# Adjusting share of In replaced by Ga in In4SbAs2P (Pmm2) until the formation energy matches the target

Question for this entry: at which share of In replaced by Ga does the formation energy of In4SbAs2P (Pmm2) come to −0.2326 eV/atom (within 0.0060 eV/atom)? I answer it with PBEsol runs in VASP. My runs have to be done at one of 0, 25, 50, 75 and 100 %.

Starting at 25 %, I get −0.1674 eV/atom.

That is too high, and one run does not tell me which way to go, so I made a second run at 75 %. It gives −0.2317 eV/atom. That matches −0.2326 eV/atom within tolerance. Done.